Which of 14 crystals that contain europium has a maximum zone-centre phonon frequency without LO shift of 406 cm⁻¹, within 20 cm⁻¹? We calculated the maximum zone-centre phonon frequency without LO shift with PET-OMat-S in UPET, one candidate at a time.

As a starting point, the table below lists the bulk modulus of each candidate as obtained in earlier calculations.

| candidate | structure | bulk modulus (GPa) |
|---|---|---|
| SrEuMg4Sb4 | P2/m | 37.1 |
| EuPbTe2 | R-3m | 36.5 |
| KEuPt2As2 | P-3m1 | 50.5 |
| KEuCu5Pd5 | Cmm2 | 92.3 |
| Eu3BiP | P-6m2 | 27.3 |
| Eu2AlHg | Heusler | 34.2 |
| EuGa2Se2S2 | Pm | 31.6 |
| NaEuInHg | P4/nmm | 24.8 |
| EuGeN2 | P3m1 | 83.5 |
| KEuAu2As2 | P-3m1 | 41.2 |
| EuPd2Ge2 | P4/nmm | 89.7 |
| LaEuAl8 | Cmmm | 63.7 |
| KEuZn5Pd5 | Cmm2 | 78.2 |
| EuB6 | Pm-3m | 146.7 |

Earlier results for crystals that contain europium show that those with a higher bulk modulus mostly have a higher maximum zone-centre phonon frequency without LO shift. This trend was used to guide the choice among the candidates. The search started with EuPd2Ge2, whose maximum zone-centre phonon frequency without LO shift comes out as 214 cm⁻¹. As the result falls short of the target, we turned to a crystal with a higher bulk modulus, namely KEuCu5Pd5 (92.3 GPa), which yields 272 cm⁻¹. Since the result is too low, EuB6, whose bulk modulus is higher at 146.7 GPa, was calculated next, giving 1245 cm⁻¹. The search concluded without a match. On the basis of the results obtained and the rule that guided the selection, the desired crystal should have a bulk modulus between 92.3 GPa and 146.7 GPa, but none of the untried candidates falls within this interval. The closest result was that of KEuCu5Pd5, at 272 cm⁻¹.